For La2AlPtSn2 (Imm2), the volume per atom should reach 27.6 Å³, within 0.1 Å³. The task is to find the biaxial strain in the (001) plane at which this happens. Each run is a rev-vdW-DF2 calculation in CP2K. Results can be computed for 0, +0.8, +1.6 and +2.4 %, but not for any other setting.

The first run, at 0 %, gives 27.1 Å³.

So far the result is too low. Since stretching a crystal usually gives it more volume, the next setting should be +1.6 %. The run with +1.6 % gives 27.6 Å³. This is within the tolerance. The search is complete.